The task is to find which of 9 sheets that contain chlorine has an ionisation energy of 3.9 eV, within 0.1 eV. The ionisation energy is calculated for one candidate at a time with PBE+D3(BJ) in VASP.

For each candidate, the band gap from earlier calculations is given in the following table.

| candidate | form | band gap (eV) |
|---|---|---|
| ZrSnN2Cl2 | single layer | 1.4 |
| MgCdCl4 | 3 layers | 4.0 |
| ZrCl2 | 3 layers | 0.8 |
| CuCl | 2 layers | 2.4 |
| BiClO | 2 layers | 2.7 |
| MgCdBr2Cl2 | single layer | 3.6 |
| Re3Se4Cl | 2 layers | 1.1 |
| LiGaCl4 | 3 layers | 3.3 |
| NbS2Cl2 | single layer | 1.6 |

Within sheets that contain chlorine, earlier results associate a larger band gap mostly with a higher ionisation energy, which guides the choice. The first calculation, for MgCdBr2Cl2, gives 7.3 eV. With the value too high, the next choice is ZrCl2, whose band gap of 0.8 eV is smaller. The calculation gives 3.9 eV. The value is within the tolerance of the target, so this is the crystal that was looked for, and two runs were needed.